# Finding the pressure that gives La2Y2Si3 (P-6m2) a chosen volume per atom

This section looks for the pressure at which La2Y2Si3 (P-6m2) has a volume per atom of 30.089 Å³. A deviation of 0.100 Å³ is allowed. The calculations use PBE in CP2K. The calculations can only be done at 0, 1.5, 3 and 4.5 GPa.

The first run, at 1.5 GPa, gives 30.870 Å³. So far the result is too high. Since pressure lowers the volume per atom, the next setting should be 4.5 GPa. The run with 4.5 GPa gives 29.397 Å³. A straight line through the last two runs reaches the target at about 3.1 GPa. The nearest available setting is 3 GPa. It gives 30.096 Å³. This result is within the tolerance of the target. The search ends here.